NbP (I4_1md): matching a target density by adjusting the strain along [001] under uniaxial stress

We want to find the strain along [001] under uniaxial stress that brings the density of NbP (I4_1md) to 6.276 g/cm³, give or take 0.007 g/cm³, using optB88-vdW in CP2K. Runs can be done at -1.5, 0, +1.5 and +3 %, but not at any setting in between or beyond.

At 0 %, the first result is 6.320 g/cm³. The value we have is too high, and we know that stretching a crystal usually lowers its density. That points us to +3 %. This run gives 6.231 g/cm³. Drawing a straight line through the last two points puts the target near +1.5 %, so we run at +1.5 %, the closest setting available, and get 6.274 g/cm³. That is close enough to the target of 6.276 g/cm³, so the search ends after three runs.